The task is to find, among 15 films with (110) faces, one with an electron affinity of 2.493 eV to within 0.100 eV. Candidates are calculated one by one with PBE0@PBE in GPAW. Structural relaxation had been carried out earlier with PBEsol.

Values of the band gap from earlier calculations are given for each candidate in the table below.

\begin{tabular}{lrrr}
\hline
candidate & crystal structure & film & band gap (eV) \\
\hline
Si2N2O(110) & Cmc2\_1 & 9.4 Å & 5.92 \\
BaZnF4(110) & Cmc2\_1 & 4.0 Å & 8.09 \\
SiGe(110) & zinc blende & 9.8 Å, H-capped & 2.32 \\
MgZnO2(110) & – & 8 Å, Zn at the surface & 3.77 \\
Mg2CdO3(110) & I4/mmm & 6.7 Å & 3.56 \\
ZnCdTe2(110) & I-42d & 4.5 Å & 3.62 \\
BN(110) & zinc blende & 7.6 Å & 4.63 \\
Ga5As2P3(110) & – & 10 Å, As at the surface & 2.05 \\
CdS(110) & zinc blende & 6.2 Å & 3.43 \\
In2Ge2O7(110) & C2/m & 5.2 Å & 4.11 \\
Y2Si2O7(110) & C2/m & 10.7 Å & 6.71 \\
MgCdTe2(110) & I-42d & 9.1 Å & 3.42 \\
AlAs(110) & – & 8 Å, As at the surface & 2.39 \\
Rb4HCl3(110) & P4/mmm & 12.9 Å & 4.54 \\
Pb2SeS(110) & P2/m & 11.0 Å & 1.87 \\
\hline
\end{tabular}

Within films with (110) faces, earlier work shows that a smaller electron affinity is mostly found together with a larger band gap, and candidates are chosen accordingly.

The first candidate is ZnCdTe2(110), with an electron affinity of 2.622 eV. The value lies above the target, so MgZnO2(110), whose band gap of 3.77 eV is larger, is calculated next, giving 2.540 eV. This crystal meets the target within the tolerance and is the one sought, found after two runs.